The aim here is to find the share of O replaced by S that gives Na2O (antifluorite) a shear modulus of 16.78 GPa, within 0.30 GPa. I ran the calculations with PET-OMAD-S in UPET. The settings are limited to 0, 25, 75 and 100 %, so any run has to use one of them.

I started at 0 %, which gave 29.85 GPa.

The first run, made at the limit of the available settings, produced a value that was too high. All remaining candidates therefore lay on one side of it, and of these I took 75 %, which gave 17.28 GPa.

That moved toward the target without reaching it. I continued to 100 % and got 15.95 GPa.

This search ended without a match. 75 % and 100 % are next to each other among the available settings, and their results enclose 16.78 GPa, yet both fall outside the tolerance. I record 75 % as the closest, with 17.28 GPa. Interpolating linearly between them puts the target at about 84 %.